Which of these 12 crystals that contain calcium has a density of 7.2 g/cm³, within 0.1 g/cm³? We'll check them one by one, using CHGNet 0.3.0 in the chgnet package.

What we know going in is the mean atomic mass of every candidate:

| candidate | mean atomic mass (u) |
|---|---|
| BaSrCa2Ti4O12 (I4/mmm) | 34 |
| SrCaTi2O6 (I-42m) | 32 |
| SrCa5Li3Pt3 (Cm) | 75 |
| BaCaMn2O6 (P4/mmm) | 38 |
| CaSnB2O6 (R-3) | 28 |
| CaBi2O4 (Imma) | 75 |
| CaMnF4 (I4/mcm) | 29 |
| CaTa2O6 (P4_2/mnm) | 55 |
| CaCu5 (P6/mmm) | 60 |
| CaTi2GeO6 (Fm-3m) | 30 |
| Ca2Pd2Ge (Fdd2) | 73 |
| SrCaZrCrO6 (Pmmm) | 37 |

Earlier results for crystals that contain calcium show a pattern. Those with a higher mean atomic mass mostly have a higher density. We use that to pick the next candidate. We start with CaTi2GeO6. Its density comes out at 4.3 g/cm³. The value is too low, so we move to a higher mean atomic mass. We take CaBi2O4 (75 u) and get 7.2 g/cm³. So this is the crystal we were looking for.